For AlMo (Cmmm), I look for the strain along [100] under uniaxial stress that brings the volume per atom to 15.251 Å³, with a tolerance of 0.008 Å³. Each run is an r2SCAN calculation in VASP 6.6.1. For this question, I am limited to 0, +1.5, +3 and +4.5 %.

A run at 0 % comes first, and it yields 15.130 Å³. My result is too low at this point. Since stretching a crystal usually gives it more volume, the next setting should be +3 %. It gives 15.253 Å³. With this I have reached 15.251 Å³ within the tolerance, after two runs in all.